Among 11 crystals of space group F-43m that contain oxygen, the search is for one with a net spin moment per atom of 0.490 μB within 0.030 μB, using PBE+U calculations in VASP 6.6.1, one candidate at a time. Earlier calculations give the volume per atom of each candidate, as listed below.

```
candidate   volume per atom (Å³)
ZnCr4PdO8                  11.30
ZnCr4CoO8                  10.87
MnCoNi4O8                  10.37
Ni6SbAsO12                 10.80
ZnCr4CuO8                  10.86
Mn4ZnAlO8                  11.15
Ni6SbPO12                  10.44
MgNi5O8                    10.23
CaMnCo4O8                  10.52
ZnCo5O8                     9.64
Co5HgO8                    10.36
```

In earlier results for crystals of space group F-43m that contain oxygen, the net spin moment per atom is mostly larger where the volume per atom is larger. This is used to choose the next candidate. The first candidate is ZnCo5O8, with a net spin moment per atom of 0.214 μB. Since the result is below the target, the next candidate has a larger volume per atom. The choice is Co5HgO8 (10.36 Å³), which gives 0.214 μB. This is too low, so a crystal with a larger volume per atom is next: ZnCr4CuO8, with 10.86 Å³. It gives 0.786 μB. Linear estimation from the last two results suggests a volume per atom of about 10.60 Å³. With 10.52 Å³, CaMnCo4O8 is the nearest candidate left. It yields 0.357 μB. Drawing a straight line through the two latest results gives a volume per atom of about 10.63 Å³. Among the remaining crystals, Ni6SbAsO12 (10.80 Å³) is nearest, with a result of 0.500 μB. Thus the crystal being looked for is found after five runs.